Task: find which of 11 crystals that contain phosphorus has a minimum direct gap of 0.677 eV, within 0.100 eV. Minimum direct gap calculated one candidate at a time with PBEsol in GPAW. Candidates with their formation energy, as calculated before:

```
candidate	formation energy (eV/atom)
Al3In3SbAs3P2 (P31m)	-0.278
Al6Sb3As2P (Cm)	-0.252
AlGeP (P3m1)	-0.326
BPO4 (P3_121)	-2.315
Si2As3PO14 (P1)	-1.686
B3SbP2 (Imm2)	-0.110
BP (zinc blende)	-0.440
GaP (R-3m)	-0.260
Al6Sb3AsP2 (Cm)	-0.262
Sr3P4 (Fdd2)	-0.997
YPS4 (I-4)	-0.940
```

Previous results for crystals that contain phosphorus: higher formation energy, mostly smaller minimum direct gap. Used to order the candidates.

Al6Sb3AsP2 first. Result 0.398 eV. Below target, so lower formation energy next: AlGeP, formation energy -0.326 eV/atom, gives 1.007 eV. Above target, so higher formation energy next: Al3In3SbAs3P2, formation energy -0.278 eV/atom, gives 0.736 eV. This crystal fits. No further candidates checked.